This workflow looks for the strain along [100] under uniaxial stress that brings the minimum direct gap of Si2GeO6 (C2) to 6.667 eV, with a tolerance of 0.004 eV. The calculations use HSE06@PBE in GPAW. Before these calculations, the structures had been relaxed with a different method, PBE. The set of settings for which runs can be carried out is fixed to 0, +1, +2 and +3 %.

The starting point is +2 %, and the result there is 6.614 eV. This is below the target, and a single run does not show which way to move, so a second run is made at +3 %. It gives 6.585 eV. A linear estimate from the last two results places the target near +0.2 %. The next run is therefore at 0 %, the closest setting available, and it gives 6.666 eV. With this result inside the tolerance, the workflow stops, having used three runs in total.